Runs with optB88-vdW in SIESTA 5.4.2 are used to find a crystal with an effective electron mass of 0.304 mₑ, within 0.030 mₑ. There are 10 crystals that contain germanium to choose from, and they are calculated one at a time. Atomic positions and cells were relaxed beforehand with r2SCAN.

Earlier calculations give the band gap for every candidate. They are listed below.

| candidate | band gap (eV) |
|---|---|
| HfGe3O8 (P-42m) | 1.8 |
| Si2GeSnO8 (P3) | 3.6 |
| HfIn4Si2GeO14 (Cm) | 2.4 |
| ZrSi2GeO8 (P3) | 4.8 |
| SiGe2Sn3O12 (P2) | 2.3 |
| Si2GeSn3O12 (P2) | 2.5 |
| Si5GeN8 (I-4) | 3.7 |
| HfGeO3 (cubic perovskite) | 1.5 |
| TiSi2GeO8 (P3) | 4.3 |
| HfSi2GeO8 (P3) | 4.8 |

For crystals that contain germanium, earlier results link band gap and effective electron mass. A higher value of one mostly comes with a higher value of the other. The choice of candidates follows this.

A first calculation for TiSi2GeO8 yields an effective electron mass of 3.056 mₑ.

Too high a value calls for a smaller band gap. The next candidate is HfGeO3, at 1.5 eV. The result is 0.288 mₑ.

The tolerance is met. The search ends after two runs.